**Finding the pressure that gives Ti2CO2 (I-4m2) the wanted minimum direct gap**

I want to know at which pressure the minimum direct gap of Ti2CO2 (I-4m2) comes to 1.52 eV, within 0.02 eV. To find out, I run HSE06 calculations in VASP 6.6.1. Before these calculations, I relaxed the crystal structures with PBEsol. I can only run the calculation at the following settings: 0, 3, 6, 9 and 12 GPa.

I start with a run at 0 GPa and obtain 1.87 eV. At the extreme setting I started from, the result was too high. With just one direction left open, 3 GPa is next, and it gives 1.73 eV. Going in the same direction, I try 6 GPa next, since the last step did not go far enough. It gives 1.63 eV. A linear estimate based on the last two runs gives about 9.3 GPa. Since 9 GPa is the nearest setting available, I run it and find 1.57 eV. The linear estimate from the last two runs puts the target at about 11.5 GPa. The nearest setting I can use is 12 GPa, and there I get 1.51 eV. That is close enough to the target of 1.52 eV, and I stop after five runs.